The aim is to identify one of 10 crystals that contain carbon with a maximum zone-centre phonon frequency without LO shift of 491.5 cm⁻¹, accurate to 50.0 cm⁻¹, and CHGNet 0.3.0 calculations in the chgnet package are carried out candidate by candidate. As a starting point, the bulk modulus of every candidate is available from earlier calculations, and these values are given in the following table.

| candidate | bulk modulus (GPa) |
|---|---|
| K4HfCO6 (Imm2) | 35 |
| CaCoCO2 (P4/mmm) | 145 |
| WC (WC type) | 225 |
| K4ZrCO6 (Imm2) | 33 |
| SrCoCO2 (P4/mmm) | 147 |
| BaCoCO2 (P4/mmm) | 124 |
| CoCO3 (R-3c) | 52 |
| TaC (rock salt) | 269 |
| SrFeCO2 (P4/mmm) | 89 |
| HfC (rock salt) | 238 |

The choice of candidates was guided by earlier results for crystals that contain carbon, in which a higher bulk modulus is mostly accompanied by a lower maximum zone-centre phonon frequency without LO shift.

BaCoCO2 is taken as the first candidate and yields 402.6 cm⁻¹.

The value lies below the target, which points to a candidate whose bulk modulus is lower. For SrFeCO2, with 89 GPa, the result is 456.7 cm⁻¹.

The crystal thus satisfies the requirement, and the search concluded after two runs.